The question here is at which share of Se replaced by Te the density of states near the Fermi level of HfSe2 (CdI2 type) reaches 0.187 states/eV per atom, within 0.007 states/eV per atom. We answer it with PBE calculations in PySCF. The geometries were taken from an earlier relaxation with PBE+D3(BJ). Only the settings 25, 50, 75 and 100 % were available for the runs.

The first run, at 75 %, gives 0.243 states/eV per atom.

The first value is too high. A run at 100 % is needed to establish the direction, and it gives 0.268 states/eV per atom.

A straight line through the last two runs reaches the target at about 19 %. The nearest available setting is 25 %, which gives 0.172 states/eV per atom.

The values at 25 % and 75 % lie on opposite sides of the target, so 50 % is chosen next. The result is 0.209 states/eV per atom.

The target of 0.187 states/eV per atom lies between the results for 25 % and 50 %. These are neighbouring settings, and neither is within the tolerance, so the search stops without a match. Of the two, 25 % is closer, at 0.172 states/eV per atom. Drawing a straight line between the results, the target would be reached at about 35 %.

The complete set of runs, in order of execution, is given in the table that follows.

```
share replaced (%),DOS within 0.4 eV of the Fermi level (states/eV per atom)
75,0.243
100,0.268
25,0.172
50,0.209
```